At which pressure does the lattice parameter c of MnCdO2 (R-3m) attain 15.607 Å, within a tolerance of 0.020 Å? This question is addressed by PBE calculations in GPAW 26.7.0. Runs could be performed exclusively at 0, 5, 10 and 15 GPa, and no intermediate settings were considered.

At 0 GPa, the first result is 16.064 Å.

The current value is too high. As pressure usually shortens the lattice parameters, the appropriate next setting is 10 GPa, for which the calculation returned 15.733 Å.

A linear estimate based on the last two runs places the target near 13.8 GPa. The closest available setting is 15 GPa, which yields 15.597 Å.

The result agrees with the target of 15.607 Å within the tolerance, which concludes the search.